## Which of the films with (010) faces that contain sulfur has the wanted minimum direct gap

This entry searches 12 films with (010) faces that contain sulfur for one whose minimum direct gap is 1.653 eV to within 0.100 eV. Candidates are calculated one after another with PBEsol, using Quantum ESPRESSO 7.5.

For each candidate the mean nearest-neighbour distance is already known from earlier calculations, and these values are collected in the following table.

\begin{tabular}{lrrr}
\hline
candidate & crystal structure & film & mean nearest-neighbour distance (Å) \\
\hline
SiSnSO3(010) & – & 9 Å, S at the surface & 1.8339 \\
Pb2TeS(010) & C2/m & 11.0 Å & 2.8914 \\
Zn5TeSe3S(010) & Imm2 & 8.0 Å & 2.3852 \\
BaCSNCl(010) & P2\_1/m & 11.4 Å & 1.9614 \\
Pb5SeS4(010) & Immm & 8.9 Å & 2.8753 \\
Sn2TeS(010) & Cm & 4.3 Å & 2.6978 \\
ZrTiS4(010) & P2\_1/m & 3.7 Å & 2.3123 \\
ZrS2(010) & P2\_1/c & 12.7 Å & 2.4677 \\
PbSO3(010) & P2\_1/m & 5.3 Å & 1.7061 \\
Zn2Cd3S5(010) & Cm & 5.9 Å & 2.3578 \\
Pb6Te3Se2S(010) & C2/m & 19.9 Å & 2.9757 \\
SrSO3(010) & P2\_1/m & 5.3 Å & 1.7245 \\
\hline
\end{tabular}

For films with (010) faces that contain sulfur, earlier calculations indicate that where the mean nearest-neighbour distance is larger, the minimum direct gap is mostly smaller. This trend steers the search.

First to be calculated is PbSO3(010), which comes out at 3.400 eV. To bring the result down, a crystal with a larger mean nearest-neighbour distance is needed, and Zn2Cd3S5(010), with a mean nearest-neighbour distance of 2.3578 Å, gives 1.927 eV. Following a straight line through the last two results, the target should lie at a mean nearest-neighbour distance of about 2.4790 Å. The nearest candidate still available is ZrS2(010), with 2.4677 Å, and it gives 0.998 eV. A straight line through the last two results puts the target at a mean nearest-neighbour distance of about 2.3902 Å. Of the candidates left, Zn5TeSe3S(010) comes nearest, at 2.3852 Å, and gives 1.521 eV. After four runs, the closest result remains that of Zn5TeSe3S(010), at 1.521 eV. The search rule and the values obtained so far indicate that the wanted crystal has a mean nearest-neighbour distance between 2.3578 Å and 2.3852 Å, and as no untried candidate lies in that range, the search ends without a match.